Finding a crystal of the required bulk modulus among crystals that contain sulfur

We are looking for a crystal with a bulk modulus of 45 GPa, give or take 2 GPa, among 13 crystals that contain sulfur. Each candidate is calculated in turn with PBEsol, using VASP.

Earlier calculations give the following values of volume per atom for the candidates.

| candidate | volume per atom (Å³) |
|---|---|
| Cd4TeSeS2 (I-42m) | 27.816 |
| MgPbSeS (P-6m2) | 22.989 |
| Cd3HgS4 (Cm) | 24.996 |
| Zn3TeS2 (P3m1) | 21.993 |
| BeCd2SeS2 (Imm2) | 21.734 |
| AuS (wurtzite) | 21.278 |
| MgZn3Se2S2 (Cmm2) | 21.614 |
| Sc4S3N (Pm-3m) | 15.667 |
| Mg2TeS (R3m) | 27.535 |
| GeSnS4 (P222_1) | 25.423 |
| Zn3SnSe2S2 (Cmm2) | 22.586 |
| NaYS2 (R-3m) | 22.061 |
| Cd4Te2SeS (Pmm2) | 30.175 |

Earlier results for crystals that contain sulfur show that those with a larger volume per atom mostly have a lower bulk modulus, which guides the choice here.

First up is AuS, which gives 85 GPa.

That is too high, so a crystal with a larger volume per atom is next: Mg2TeS, whose volume per atom is 27.535 Å³. It gives 44 GPa.

That matches the target of 45 GPa. Search closed after two runs.